We search 10 crystals that contain gallium for a minimum direct gap of 0.92 eV, within 0.20 eV, calculating one candidate after another with HSE06@PBE as implemented in GPAW. All calculations start from structures that had already been relaxed with PBE.

We already know the mean atomic mass of each candidate, collected in the table below.

| candidate | structure | mean atomic mass (u) |
|---|---|---|
| Al5Ga3N8 | P-4 | 28.51 |
| Al2GaAsP2 | P3m1 | 43.43 |
| CsRbGa2S4 | C2 | 60.76 |
| Al2Ga2Sb3As | Cm | 79.20 |
| AlGa4P5 | I-4 | 46.07 |
| Ga8As7P | Cm | 69.58 |
| GaPO4 | I-4 | 27.45 |
| GaN | zinc blende | 41.87 |
| Ga4TeSe2S | Cm | 74.56 |
| Sr2NbGaO6 | Fm-3m | 43.39 |

Earlier work on crystals that contain gallium suggests a helpful rule for them: where the mean atomic mass is higher, the minimum direct gap is mostly smaller. This guides the choice.

The first candidate is Ga4TeSe2S, with a minimum direct gap of 1.27 eV. Too high, so a higher mean atomic mass is called for. The next choice is Al2Ga2Sb3As, at 79.20 u, and it yields 0.79 eV. It therefore matches the target of 0.92 eV, and the search is complete.